Finding the biaxial strain in the (001) plane that gives Ni2Cu3 (C2/m) a chosen density

The biaxial strain in the (001) plane is varied until the density of Ni2Cu3 (C2/m), calculated with r2SCAN in VASP, lies within 0.02 g/cm³ of 9.43 g/cm³. Calculations are available only at -4.5, -3, -1.5 and 0 %.

At 0 %, the first run gives 9.30 g/cm³.

So far the result is too low, and stretching a crystal usually lowers its density. The search therefore continues with −3 %, giving 9.55 g/cm³.

By a straight line through the last two points the target lies at about −1.6 %. The run at −1.5 %, nearest to it, gives 9.43 g/cm³.

That lies close enough to the target of 9.43 g/cm³, and the search stops here.